# Finding a crystal with a chosen effective hole mass among crystals that contain hafnium

Which of 9 crystals that contain hafnium has an effective hole mass of 0.663 mₑ, within 0.020 mₑ? We calculate the effective hole mass for one candidate at a time. Each run uses optB88-vdW in CP2K. The atomic positions and cells had already been relaxed with PBE+D3(BJ). We start from known values. The table shows the band gap of each candidate, taken from earlier calculations.

```
candidate   structure  band gap (eV)
Hf3SeS5          P3m1          0.517
Hf3SeS5            Cm          0.841
ZrHf3N4Cl4         Cm          2.071
Hf2TiS6         P-3m1          0.308
Hf2Se3S          P3m1          0.386
HfPtS4           P2/m          0.704
Hf3Se2S4        P-3m1          0.635
Hf3TeSe2S3       P31m          0.400
Hf2Se3S          C2/m          0.506
```

The choice is guided by earlier results for crystals that contain hafnium. In those, the band gap and the effective hole mass mostly increase together. A larger band gap therefore points to a larger effective hole mass. Hf3TeSe2S3 is calculated first. Its effective hole mass is 0.268 mₑ. This is too low. So we pick a crystal with a larger band gap: Hf3SeS5 (Cm), with 0.841 eV. It gives 0.431 mₑ. We are below the target. Next is ZrHf3N4Cl4, with a larger band gap of 2.071 eV. Its result is 0.982 mₑ. The search ends here without a match. Based on the results so far and the rule that guided the search, the wanted crystal should have a band gap between 0.841 eV and 2.071 eV. None of the untried candidates has a band gap in that range. The closest result was that of Hf3SeS5 (Cm), with 0.431 mₑ. The search took three runs in total.